## Search for a target band gap among crystals of space group Pm

The aim is to find which of 12 crystals of space group Pm has a band gap of 1.0 eV, within 0.1 eV. The band gap is calculated with GLLB-SC in GPAW, one candidate at a time. The crystal structures were relaxed beforehand with a different method, PBE+D3(BJ).

The table lists each candidate together with its mean atomic mass, which is already known.

```
candidate       mean atomic mass (u)
WMoTe2Se2                     115.49
Bi4Sb4Te3Se3S6                106.75
Bi2Sb2Te5Se                   137.85
BiSbTe2Se                     132.98
HfSeS                          96.51
SbAs7S12                       51.55
WMoSeS3                        75.82
Al8Se5S3                       44.18
Bi2Sb6Te10SeS                 126.78
WMoS4                          68.01
NbAlBr2N2                      51.28
ZrHfS6                         57.76
```

Earlier results for crystals of space group Pm indicate that the mean atomic mass and the band gap mostly move in opposite directions. Candidates with a higher mean atomic mass are therefore expected to have a smaller band gap.

The search begins with WMoSeS3, and the calculation gives 1.2 eV.

The result lies above the target, so the search turns to HfSeS, whose mean atomic mass of 96.51 u is higher. Its calculated value is 1.0 eV.

Since this result is within the tolerance of the target value, the search among the candidates is complete.